Searching crystals that contain gallium for a wanted band gap

This entry records a search among 11 crystals that contain gallium for a band gap of 1.499 eV, within 0.060 eV. I run HSE06+D3(BJ) in VASP for one candidate at a time. The geometries come from an earlier relaxation with rev-vdW-DF2. For each candidate the table gives the known mean atomic mass.

| candidate | structure | mean atomic mass (u) |
|---|---|---|
| GaInSe2 | Cm | 85.62 |
| AlGaO3 | R3m | 28.94 |
| GaInS2 | Cm | 62.17 |
| GaTe | P-6m2 | 98.66 |
| GaInTeSe2 | Cm | 94.02 |
| GaIn7S8 | Cm | 70.62 |
| Ga3InS4 | Cm | 56.53 |
| GaBiTeSe2 | Cm | 112.85 |
| GaTe | P6_3/mmc | 98.66 |
| Ga3In5S8 | Cm | 64.98 |
| GaS | P6_3/mmc | 50.89 |

Earlier results for crystals that contain gallium show that those with a higher mean atomic mass mostly have a smaller band gap. I use this to guide the choice.

The first run, on GaTe (P6_3/mmc), gives 0.731 eV. The value falls short, so the next candidate is GaInSe2, with the lower mean atomic mass of 85.62 u. I get 1.457 eV. So this is the one, found after two runs.